The question was which of 14 films with (11-20) faces has an ionisation energy of 5.025 eV, within 0.040 eV. I calculated the ionisation energy one candidate at a time with PBE in GPAW. Earlier calculations already give the band gap of every candidate, listed below.

| candidate | crystal structure | film | band gap (eV) |
|---|---|---|---|
| In3SbAsP(11-20) | P3m1 | 8.9 Å | 0.8 |
| AlGa2SbP2(11-20) | P3m1 | 8.1 Å | 1.0 |
| CsKBr2(11-20) | R-3m | 9.9 Å | 3.8 |
| Al2GaSb3(11-20) | P3m1 | 4.4 Å | 1.3 |
| Al3As2P(11-20) | P3m1 | 9.9 Å | 0.9 |
| Cs2GaAgCl6(11-20) | P-3m1 | 14.8 Å | 2.2 |
| Ge3Sn(11-20) | P3m1 | 8.4 Å, H-capped | 1.0 |
| Ga2AsP(11-20) | R3m | 7.8 Å | 1.2 |
| In3SbAsN(11-20) | P3m1 | 6.3 Å | 0.3 |
| MgCdSe2(11-20) | P3m1 | 8.6 Å | 2.1 |
| Zn2TeS(11-20) | R3m | 4.1 Å | 2.6 |
| MgSnBi2(11-20) | R3m | 4.8 Å | 0.6 |
| ZnTe(11-20) | wurtzite | 4.4 Å | 2.7 |
| LiGaTe2(11-20) | R3m | 15.4 Å | 0.4 |

Among films with (11-20) faces, a larger band gap has mostly gone with a higher ionisation energy in earlier results. That steered which candidate I picked next. I started with AlGa2SbP2(11-20), which gave 4.912 eV. Since the result was too low, I moved to a crystal with a larger band gap, Al2GaSb3(11-20) (1.3 eV), and got 5.039 eV. The target is met by Al2GaSb3(11-20), with 5.039 eV, and the search needed two runs.